For Nb (bcc), the isotropic strain giving a volume per atom of 18.1 Å³ within 0.1 Å³ is located with r2SCAN calculations in the unnamed code. Results can be obtained at 0, +0.5, +1, +1.5, +2, +2.5 and +3 % and at no intermediate or additional settings.

The first run, at +1.5 %, gives 18.9 Å³. It is known that a stretched lattice has more volume per atom. With the current value too high, 0 % was therefore chosen next, and 18.0 Å³ was obtained. The target of 18.1 Å³ is thus met within the tolerance, and the search is concluded after two runs.